**Finding the strain along [001] under uniaxial stress at which Cd3Te2Se (Cm) reaches a target transverse strain**

At what strain along [001] under uniaxial stress is the transverse strain of Cd3Te2Se (Cm) equal to -0.377 %, within 0.040 %? We answer with PBEsol runs in VASP. Only the settings -1, -0.5, +0.5 and +1 % can be used for runs.

We begin at -0.5 % and obtain 0.203 %. The value is too high. We know that a crystal that is stretched in one direction usually shrinks across it, so +1 % is the setting to try, and it yields -0.404 %. The result meets the target -0.377 % within the tolerance, so no further run is needed.